The target is a lattice parameter a of 4.308 Å for CdSe (wurtzite), to within 0.002 Å. The setting varied is pressure, and each run uses PBEsol in VASP 6.6.1. Of all possible settings, only 0, 0.5, 1 and 1.5 GPa are covered by calculations.

The search begins at 0.5 GPa, with a result of 4.294 Å. So far the result is too low, and pressure usually shortens the lattice parameters. The search therefore moves to 0 GPa, which gives 4.308 Å. That result meets the target of 4.308 Å within the tolerance, so no further runs are needed.